This search asks which of 14 crystals of space group R-3m has a longitudinal speed of sound of 4.1 km/s, within 0.1 km/s. We calculate the longitudinal speed of sound with PET-OMat-S in UPET, one candidate at a time. Each candidate comes with a known mean atomic mass, listed below.

```
candidate,mean atomic mass (u)
Li3Fe3PdO8,28.18
InFe6Si,59.75
NbMn,73.92
Co3Cu,60.09
IrRuSi4,67.61
Li2GaNi3,43.28
EuMnO2,59.72
Co2Cu2Ag,70.57
Sc4GaPt3,104.35
ZrFe6Ge4,65.16
ScAl2GaN4,28.08
Zr3Mo2N5,53.56
Ti3Co4Cu,55.36
ZrHf3N4,85.34
```

The search draws on a trend from earlier results: crystals of space group R-3m with a higher mean atomic mass mostly have a lower longitudinal speed of sound.

1. ZrHf3N4 comes first and gives a longitudinal speed of sound of 6.0 km/s.
2. To bring the value down, the next candidate is Sc4GaPt3, with a higher mean atomic mass of 104.35 u. It gives 4.1 km/s.

The result falls within the tolerance of the target, so this crystal is the one sought, found after two runs.